# WMoS4 (C2/m): pressure required for a target mean nearest-neighbour distance

Calculations with GFN1-xTB in tblite 0.8.0 serve to find the pressure at which the mean nearest-neighbour distance of WMoS4 (C2/m) equals 2.4168 Å within 0.0009 Å. Runs could be performed at 0, 1.5, 3 and 6 GPa and at no other settings.

The initial run at 0 GPa yields 2.4215 Å.

It is known that pressure usually brings the atoms closer together. As the current value is too high, the next run uses 1.5 GPa and gives 2.4163 Å. The result meets the target of 2.4168 Å within the tolerance, so the search stops here.